I wanted to find out which of 10 crystals that contain oxygen had a band gap of 2.1 eV, within 0.2 eV. The candidates were calculated one at a time with PBE+D3(BJ) in GPAW. The crystal structures used here had been relaxed beforehand with PBEsol. The mean atomic mass of each candidate was already known and is listed in the following table.

\begin{tabular}{lrr}
\hline
candidate & structure & mean atomic mass (u) \\
\hline
SbO2 & C2/c & 51 \\
Ag3O4 & P2\_1/c & 55 \\
SrSb2O6 & P-31m & 47 \\
LuPO4 & I4\_1/amd & 45 \\
In2SiGeO7 & Cm & 40 \\
CsPH2O4 & P2\_1 & 29 \\
SrSn2O3 & P2\_1/m & 62 \\
AlAsO4 & P3\_221 & 28 \\
Mg6SO5 & P2/m & 21 \\
MgCd3O4 & Pm-3m & 53 \\
\hline
\end{tabular}

Earlier results for crystals that contain oxygen showed that those with a higher mean atomic mass mostly had a smaller band gap, and this was used to guide the choice of candidates.

The first calculation was for Ag3O4, and the result was 0.0 eV. Since the result was below the target, I moved to a lower mean atomic mass and took In2SiGeO7 (40 u). This gave 2.6 eV. A linear estimate from the last two results placed the target at a mean atomic mass of about 43 u. The nearest candidate left was LuPO4 (45 u), which gave 6.1 eV. The result for LuPO4 did not follow the rule of thumb and moved away from the target. Other factors besides the mean atomic mass must have played a part, and the search went on. Because the result was too high, the search turned to a higher mean atomic mass. MgCd3O4, with a mean atomic mass of 53 u, gave 0.0 eV. A straight line through the last two results put the target at a mean atomic mass of about 50 u. Of the remaining candidates, SbO2 came closest, with 51 u, and it gave 2.1 eV. Since this was close enough to 2.1 eV, this crystal was the one looked for and the search ended after five runs.